**Tuning the longitudinal speed of sound of LiZnP (half-Heusler) by share of P replaced by Sb**

At what share of P replaced by Sb does the longitudinal speed of sound of LiZnP (half-Heusler) come to 5.381 km/s, within 0.100 km/s? Calculations with PET-MAD-S 1.6 in UPET 0.3.1 will settle this. It is worth stating the constraint explicitly: the only settings available for runs are 0, 25, 50, 75 and 100 %.

Starting at 75 %, we find 4.398 km/s. The value is below the target. With a single point the direction is not yet known, so a second run follows at 50 %. It gives 4.844 km/s.

Treating the last two runs as lying on a straight line, the target falls at about 20 %. At 25 %, the nearest available setting, we find 5.435 km/s. The result is close enough to the target of 5.381 km/s, and no further runs are needed.